Target: a density of 6.055 g/cm³ ± 0.009 g/cm³ for Sn2TeSe (P4/mmm). The setting varied is biaxial strain in the (100) plane, and each run is an r2SCAN calculation in VASP. The available settings are limited to 0, +0.75, +1.5 and +2.25 %.

At 0 %, the starting point, the result is 6.168 g/cm³. It is known that stretching a crystal usually lowers its density. As the value at this point was too high, +1.5 % was chosen next and returned 6.049 g/cm³. This is within the tolerance of the target, so the search ends here. By interpolation, the value of exactly 6.055 g/cm³ corresponds to roughly +1.424 %.